## AlGaO3 (Pmn2_1): finding the biaxial strain in the (001) plane that gives the wanted density

At what biaxial strain in the (001) plane does the density of AlGaO3 (Pmn2_1) reach 3.46 g/cm³, within 0.01 g/cm³? We answer this with PBEsol calculations in Quantum ESPRESSO. Keep the available settings in mind. They are -1, -0.5, 0, +0.5 and +1 %, and nothing in between.

The first run, at +1 %, gives 3.33 g/cm³. The last value was too low. Since stretching a crystal usually lowers its density, the right move is toward +0.5 %. The result there is 3.36 g/cm³.

Draw a straight line through the last two results. It hits the target near -1.17 %. We run at -1 %, the closest setting we have, and get 3.46 g/cm³. That is within the tolerance, so the search stops here.

Below is a list of every run just described, kept in the order they were carried out.

\begin{tabular}{lr}
\hline
strain (\%) & density (g/cm³) \\
\hline
1 & 3.33 \\
0.5 & 3.36 \\
-1 & 3.46 \\
\hline
\end{tabular}